Target: a minimum direct gap of 0.40 eV, within 0.09 eV. Candidates: 13 films with (010) faces. Method: PBE in VASP 6.6.1, one candidate per run. From earlier calculations, the mean nearest-neighbour distance is known for each candidate. The values are:

```
candidate,crystal structure,film,mean nearest-neighbour distance (Å)
ZrSiN2O(010),Cc,5.7 Å,1.71
Al3Ga2Sb5(010),Cm,4.4 Å,2.64
Li2AlGaO4(010),C2/m,4.3 Å,1.88
ZnHg2Te3(010),Imm2,13.8 Å,2.73
Ga3As2P(010),Imm2,6.0 Å,2.42
LaTaO4(010),Cmc2_1,15.0 Å,2.03
KSb2(010),C2/m,8.4 Å,3.08
GaCuSeS(010),Cc,7.8 Å,2.29
Ga3AlN4(010),Cm,6.4 Å,1.87
TaGaO4(010),Pmc2_1,15.0 Å,1.95
AlGaInP3(010),Cm,6.0 Å,2.39
Nb2O5(010),Pmmn,13.0 Å,1.87
BeCd2Se2S(010),Imm2,12.3 Å,2.35
```

Among films with (010) faces, a larger mean nearest-neighbour distance has mostly gone with a smaller minimum direct gap in earlier results. The search uses this as a guide.

The calculation for ZnHg2Te3(010) comes first and yields 0.53 eV. This is too high, so the next candidate has a larger mean nearest-neighbour distance: KSb2(010), with 3.08 Å. It gives 0.38 eV. This crystal is the one sought, and the search stops after two runs.